At which biaxial strain in its plane does the electron affinity of PtSn2Se4S2 (single layer) reach 4.900 eV, within 0.008 eV? Calculations with PBE in CP2K are used to find out. Only the settings 0, +0.8, +1.6 and +3.2 % can be computed.

A first calculation at 0 % yields 4.868 eV. A value too low at the extreme setting leaves settings on one side only. Of these, +1.6 % comes next. Its result is 4.945 eV. A straight line through the last two runs reaches the target at about +0.66 %. The nearest available setting is +0.8 %, which gives 4.905 eV. This is within the tolerance, and the search ends.

Below, the same runs appear in tabular form, earliest first.

```
strain (%),electron affinity (eV)
0,4.868
1.6,4.945
0.8,4.905
```